The question here is at which biaxial strain in the (001) plane the c-axis phonon-limited resistivity at 300 K of MoSi2 (I4/mmm) reaches 12.1 μΩ cm, within 0.1 μΩ cm. Calculations with PBEsol in the unnamed code are used to answer it. The available settings are limited to -2.4, -1.2, 0, +1.2 and +2.4 %, and no runs are possible between or beyond them.

Starting at 0 %, the calculation gives 11.6 μΩ cm. Since the result is too low and the direction is not known from a single run, we try +1.2 %. This gives 11.8 μΩ cm. Drawing a straight line through the last two results gives about +3.0 % for the target. The closest setting that can be run is +2.4 %. It gives 12.1 μΩ cm. The value falls within the tolerance of the target, which completes the search in three runs.

A complete record of the runs, kept in the order in which they were made, is given below.

```json
[
  {"strain (%)": 0, "c-axis phonon-limited resistivity at 300 K (μΩ cm)": 11.6},
  {"strain (%)": 1.2, "c-axis phonon-limited resistivity at 300 K (μΩ cm)": 11.8},
  {"strain (%)": 2.4, "c-axis phonon-limited resistivity at 300 K (μΩ cm)": 12.1}
]
```